Setting the lattice parameter a of Al3Cu3Ag2 (C2/m) through adjustment of the pressure

For Al3Cu3Ag2 (C2/m), the pressure is sought at which the lattice parameter a equals 9.26 Å within 0.01 Å. The search uses PBEsol as implemented in VASP. It should be borne in mind that the workflow permits runs at 0, 2, 4 and 6 GPa alone.

Starting at 0 GPa yields 9.36 Å. The value so far is too high. Since pressure usually shortens the lattice parameters, the next setting lies on the side this indicates, and 2 GPa gives 9.31 Å. On a linear estimate from the two most recent runs, the target lies near 4.0 GPa. A run at 4 GPa, the nearest available setting, gives 9.26 Å. This is within tolerance of the target, so the search ends here.